# Sifting through crystals that contain platinum for a given density

The search here runs through 9 crystals that contain platinum, looking for a density of 14.81 g/cm³ within 0.40 g/cm³. Each candidate is calculated in turn with PET-MAD-S 1.6, using UPET.

Known values of mean atomic mass for all candidates are collected below.

\begin{tabular}{lrr}
\hline
candidate & structure & mean atomic mass (u) \\
\hline
PtRu2 & C2/c & 132 \\
PtRh3 & Imm2 & 126 \\
YPtSb & half-Heusler & 135 \\
Au3Pt & I4/mmm & 196 \\
Pt4GePb & P-6m2 & 177 \\
HfPtSi2 & Pmn2\_1 & 107 \\
CuPt2W & P4/mmm & 159 \\
AuPt & P4/nmm & 196 \\
Sc2Pt & Pnma & 95 \\
\hline
\end{tabular}

Earlier results for crystals that contain platinum show that those with a higher mean atomic mass mostly have a higher density as well, which helps guide the choice.

First up is Au3Pt, with a result of 19.02 g/cm³. Too high, then. Next is CuPt2W, whose mean atomic mass of 159 u is lower, and it yields 18.30 g/cm³. Above the target, then. Next in line is PtRu2, chosen for its lower mean atomic mass of 132 u, and it gives 15.66 g/cm³. The last two points suggest, along a straight line, a mean atomic mass near 123 u. Among those left, PtRh3 is closest at 126 u, and its result is 14.68 g/cm³. This is the crystal the search was looking for, found after four runs.